The static permittivity of crystals of three elements: finding a suitable crystal

Among 14 crystals of three elements, we seek one whose static permittivity is 5.85, to within 1.00. Each candidate is calculated in turn with PBE+D3(BJ), using VASP 6.6.1.

For each candidate, the band gap has already been calculated. The table gives these values.

| candidate | band gap (eV) |
|---|---|
| ZnCdCl4 (C2/m) | 3.652 |
| Mg4I3Br5 (Cm) | 3.661 |
| Ge2CO2 (I-4m2) | 1.425 |
| W2Se3S (Pmn2_1) | 0.844 |
| RbKCl2 (P4/mmm) | 5.042 |
| YTeCl (P6_3mc) | 1.401 |
| BiSBr (Pnma) | 1.902 |
| Li2ICl (P4mm) | 4.670 |
| SbOF (P2_1/c) | 2.953 |
| Mg4I7Br (P3m1) | 3.487 |
| BeBrCl (Pbam) | 5.656 |
| MoSeS (P6_3mc) | 0.681 |
| ScAgCl4 (P2/m) | 1.750 |
| WMo3S8 (Pmm2) | 0.774 |

For crystals of three elements, earlier results indicate that the static permittivity is mostly lower where the band gap is larger. The choice of candidate is guided accordingly.

1. Starting with MoSeS, we obtain 14.06.
2. The result exceeds the target. We therefore turn to BiSBr, whose band gap is larger at 1.902 eV, and obtain 34.36.
3. The rule of thumb fails for BiSBr, whose result lies further from the target. Other factors besides the band gap must play a part. We continue the search. Since the value is too high, the next candidate should have a larger band gap. We choose BeBrCl (5.656 eV), which gives 3.80.
4. A linear estimate from the last two results places the target near a band gap of 5.404 eV. The closest remaining candidate is RbKCl2, with 5.042 eV. It yields 5.32.

This crystal is therefore the one sought, and the search ends here.